This search looks for a Young's modulus of 30 GPa, within 5 GPa, among 13 crystals that contain europium. Each candidate is calculated in turn with PET-OMat-S in UPET 0.3.1.

The following table lists the mean nearest-neighbour distance of every candidate from earlier calculations.

| candidate | structure | mean nearest-neighbour distance (Å) |
|---|---|---|
| EuMnSb2 | I4/mmm | 2.9958 |
| SrEuSi2Ge2 | Imm2 | 2.6558 |
| KEuCu5Pd5 | Cmm2 | 2.6326 |
| EuB6 | Pm-3m | 1.8682 |
| LaEuAl8 | Cmmm | 2.7558 |
| EuMnO2 | R-3m | 2.3703 |
| SrEuSiGe3 | Imm2 | 2.7131 |
| NaEuInHg | P4/nmm | 3.3101 |
| SrEu3O4 | Pm-3m | 2.5571 |
| KEuNi2As2 | P-3m1 | 2.6592 |
| LaEuV2O8 | I-4m2 | 1.8623 |
| SrEuGe4 | I-4m2 | 2.7562 |
| EuCo3Ag2 | P6/mmm | 2.6733 |

Earlier results for crystals that contain europium show that a larger mean nearest-neighbour distance mostly goes with a lower Young's modulus. This trend guides the choice of candidates.

The search begins with EuMnO2. Its Young's modulus is 112 GPa. The result is too high. We therefore pick a crystal with a larger mean nearest-neighbour distance: EuMnSb2, at 2.9958 Å. It gives 50 GPa. We draw a straight line through the last two results. It places the target near a mean nearest-neighbour distance of 3.1976 Å. The nearest remaining candidate, NaEuInHg at 3.3101 Å, gives 32 GPa. This lies within the tolerance, so this crystal is the one looked for.